We sought the biaxial strain in the (001) plane at which the density of GaAgSe2 (I-42d) reaches 5.482 g/cm³, within 0.007 g/cm³, using PBE calculations in GPAW. The accessible settings are restricted to -3.6, -2.4, -1.2 and 0 %.

The initial run at 0 % resulted in 5.395 g/cm³. So far the result is too low. It is known that stretching a crystal usually lowers its density. The search therefore moves to -1.2 %. There the value is 5.435 g/cm³. A linear estimate from the last two runs places the target near -2.6 %. We used the nearest available setting, -2.4 %, and obtained 5.480 g/cm³. This lies within the tolerance of the target value. No further runs are needed.